Question: what share of Pb replaced by P gives KPb2 (cubic Laves) a lattice parameter a of 9.524 Å, within 0.080 Å? Runs at several settings with r2SCAN in VASP 6.6.1 answer it. The available settings are 0, 25, 75 and 100 %. Runs at other values are not possible.

A first calculation at 25 % gives 9.103 Å. That is lower than wanted, but from one run the direction is unclear. A run at 75 % gives 8.329 Å. Since the last step went the wrong way, we try 0 % instead and obtain 9.495 Å. The result falls within the tolerance. No further runs are needed.